**Searching crystals of four elements for a target maximum zone-centre phonon frequency without LO shift**

Using r2SCAN+rVV10 in the unnamed code, we calculate the maximum zone-centre phonon frequency without LO shift of 14 crystals of four elements one after another until one reaches 388.96 cm⁻¹ within 20.00 cm⁻¹. For each candidate, the mean nearest-neighbour distance is known from earlier calculations and appears in the table below.

```json
[
  {"candidate": "Bi3SbTe3Se3", "structure": "Pm", "mean nearest-neighbour distance (Å)": 2.901},
  {"candidate": "ReWTeS3", "structure": "P2_1/m", "mean nearest-neighbour distance (Å)": 2.435},
  {"candidate": "La2ZrPbO6", "structure": "R-3", "mean nearest-neighbour distance (Å)": 2.192},
  {"candidate": "ZrTiPb2O6", "structure": "Pmm2", "mean nearest-neighbour distance (Å)": 2.033},
  {"candidate": "ScPbPBr2", "structure": "P-6m2", "mean nearest-neighbour distance (Å)": 2.828},
  {"candidate": "Ga3BiTe2Se4", "structure": "Cm", "mean nearest-neighbour distance (Å)": 2.522},
  {"candidate": "ZrTiPb2O6", "structure": "I4mm", "mean nearest-neighbour distance (Å)": 2.048},
  {"candidate": "YScInN3", "structure": "P3m1", "mean nearest-neighbour distance (Å)": 2.313},
  {"candidate": "CaHfAl2O6", "structure": "P4/mmm", "mean nearest-neighbour distance (Å)": 1.958},
  {"candidate": "Ba2LaTaO6", "structure": "R-3", "mean nearest-neighbour distance (Å)": 2.177},
  {"candidate": "MgHf2ZnO6", "structure": "R3", "mean nearest-neighbour distance (Å)": 2.028},
  {"candidate": "ScAlBN3", "structure": "P3m1", "mean nearest-neighbour distance (Å)": 1.760},
  {"candidate": "ScInSiS", "structure": "P3m1", "mean nearest-neighbour distance (Å)": 2.561},
  {"candidate": "ScAlIn2O6", "structure": "P-6m2", "mean nearest-neighbour distance (Å)": 1.996}
]
```

In earlier results for crystals of four elements, the maximum zone-centre phonon frequency without LO shift is mostly lower where the mean nearest-neighbour distance is larger. This guides which candidate we examine next.

We start with Ba2LaTaO6, whose maximum zone-centre phonon frequency without LO shift comes out at 793.16 cm⁻¹. Since the result is too high, the next candidate has a larger mean nearest-neighbour distance. For ScPbPBr2 (2.828 Å), we obtain 393.99 cm⁻¹. This crystal meets the requirement, and no further candidates need checking.